## The biaxial strain in the (100) plane at which Zn2SeS (P-4m2) reaches a target mean nearest-neighbour distance

We look for the biaxial strain in the (100) plane that brings the mean nearest-neighbour distance of Zn2SeS (P-4m2) to 2.35 Å within 0.01 Å, calculating with PET-MAD-S 1.6 in UPET 0.3.1. Calculations are available only at the following settings: -1.5, 0, +1.5 and +3 %.

Run 1 is made at 0 %. It gives 2.38 Å. Because stretching a crystal usually moves its atoms apart, a result that is too high tells us which side to search next. The protocol takes -1.5 % and obtains 2.36 Å. That is within the tolerance, and no further run is needed.